### Exercise: adjusting the biaxial strain in the (0001) plane to set the density of Ti (hcp)

At what biaxial strain in the (0001) plane does the density of Ti (hcp) reach 4.729 g/cm³, to within 0.007 g/cm³? We answer this with calculations using r2SCAN in the unnamed plane-wave code. Calculations can only be run at the following settings: -2.4, -1.6, -0.8 and 0 %.

We start at −1.6 %, which gives 4.686 g/cm³. The value so far is too low. Since stretching a crystal usually lowers its density, the next setting should be −2.4 %, which gives 4.734 g/cm³. The target of 4.729 g/cm³ is reached at −2.4 %, which gives 4.734 g/cm³. This took two runs.